### Finding the strain along [100] under uniaxial stress that gives BaZr3Pb2O9 (Amm2) a wanted density

At which strain along [100] under uniaxial stress does the density of BaZr3Pb2O9 (Amm2) reach 7.369 g/cm³, within 0.006 g/cm³? To answer this, calculations with PBEsol in VASP 6.6.1 are run at several settings. The calculations, however, can only be carried out at 0, +1, +2 and +3 %, and at no other settings.

We begin at +2 %, where the calculation yields 7.294 g/cm³. The result up to this point is too low. It is known that stretching a crystal usually lowers its density, so the setting has to be shifted accordingly, and with +1 % the calculation gives 7.333 g/cm³.

A linear estimate from the last two runs places the target at roughly +0.1 %, so the next run is at the nearest available setting, 0 %. It gives 7.370 g/cm³. This lies within the tolerance of the target, so the search ends here.